The task is to determine the biaxial strain in the (001) plane that brings the band gap of Sn2Bi2O7 (Fd-3m) to 2.430 eV within 0.010 eV. All runs use PBEsol in GPAW. The set of permitted settings is 0, +1.5, +3 and +4.5 %. Runs outside this set are not possible.

At 0 %, the first result is 2.604 eV. The first run used an end setting of the range and the result was too high. Only settings on one side remain. The next run uses +1.5 %, which gives 2.532 eV.

The last two runs, joined by a straight line, give an estimate of about +3.6 %. The next run is at +3 %, the nearest setting available, and gives 2.435 eV. The result meets the target of 2.430 eV within tolerance. The search ends after three runs.